At which biaxial strain in the (11-20) plane does Zn3Cd2S5 (R3m) have a volume per atom of 21.163 Å³, to within 0.030 Å³? We address this with PBEsol calculations in VASP 6.6.1. Only the settings -3, -2, -1 and 0 % were available for the runs.

The first run, at -2 %, gives 20.952 Å³. The result so far is too low. It is known that stretching a crystal usually gives it more volume. The next run therefore uses 0 %. It gives 21.358 Å³.

A straight line through the last two runs reaches the target at about -1.0 %. The nearest available setting is -1 %. It gives 21.145 Å³. The tolerance is met, and the search stops after three runs.

For reference, every run from this screening is given below. The rows follow the order of execution.

| strain (%) | volume per atom (Å³) |
|---|---|
| -2 | 20.952 |
| 0 | 21.358 |
| -1 | 21.145 |